Here we search among 12 crystals of space group P2_1/c for one with a minimum direct gap of 3.08 eV, within 0.10 eV. Each candidate is calculated in turn with HSE06+D3 in VASP.

The table below gives the mean nearest-neighbour distance for each candidate, as obtained in earlier calculations.

<table>
<tr><th>candidate</th><th>mean nearest-neighbour distance (Å)</th></tr>
<tr><td>H3CF</td><td>1.151</td></tr>
<tr><td>C5F4</td><td>1.341</td></tr>
<tr><td>H7C11N</td><td>1.156</td></tr>
<tr><td>SnS2</td><td>2.399</td></tr>
<tr><td>H2SeC4N</td><td>1.281</td></tr>
<tr><td>CdH6C2</td><td>1.208</td></tr>
<tr><td>HgH6C2</td><td>1.204</td></tr>
<tr><td>H4C5</td><td>1.120</td></tr>
<tr><td>ZnH6C2</td><td>1.187</td></tr>
<tr><td>H4CN2O</td><td>1.092</td></tr>
<tr><td>H2C4SN</td><td>1.263</td></tr>
<tr><td>TeH4CN2</td><td>1.188</td></tr>
</table>

Within crystals of space group P2_1/c, earlier results show the mean nearest-neighbour distances and minimum direct gaps mostly moving in opposite directions, with a larger mean nearest-neighbour distance usually meaning a smaller minimum direct gap. This is what guides our choice. Starting with H4CN2O, we get 6.36 eV. The result is above the target, so we pick a crystal with a larger mean nearest-neighbour distance. H2SeC4N, at 1.281 Å, gives 3.72 eV. A straight line through the last two results puts the target at a mean nearest-neighbour distance of about 1.327 Å. Of the candidates left, C5F4 comes nearest (1.341 Å), and it gives 4.08 eV. For C5F4 the result moved the wrong way, against the rule of thumb, which shows that the mean nearest-neighbour distance does not settle everything. The search continues. To bring the result down, we choose SnS2, whose mean nearest-neighbour distance is larger at 2.399 Å. The calculation gives 3.05 eV. This is the crystal we were looking for, and the search ends here.